# Search over biaxial strain in the (001) plane for a wanted in-plane stress of ZrHf2TiO8 (Pmm2)

What biaxial strain in the (001) plane brings the in-plane stress of ZrHf2TiO8 (Pmm2) to 2.1 GPa, within 0.2 GPa? This was settled by calculations with PBEsol, using CP2K. The settings at which runs are possible are limited to -2, -1, +1 and +2 %.

At −1 %, the first run gave −1.1 GPa.

The run so far gave a value that is too low, and more stretching needs more tensile stress. This points towards +2 %, which was run next and gave 2.0 GPa. The target of 2.1 GPa is met within the tolerance, so no further runs were needed.